I search for the pressure that brings the lattice parameter a of TiAl (P4/mmm) to 2.7233 Å ± 0.0030 Å, calculating with LDA in Quantum ESPRESSO. Runs are available at 0, 2, 4, 6 and 8 GPa and at no other settings.

At 0 GPa, the result is 2.7644 Å.

My current result is too high, and pressure usually shortens the lattice parameters. I therefore chose 2 GPa and obtained 2.7504 Å.

Fitting a straight line to the last two runs, I expect the target near 5.9 GPa. The run at 6 GPa, the nearest option, gives 2.7247 Å.

The value is close enough to 2.7233 Å, so I end the search after three runs.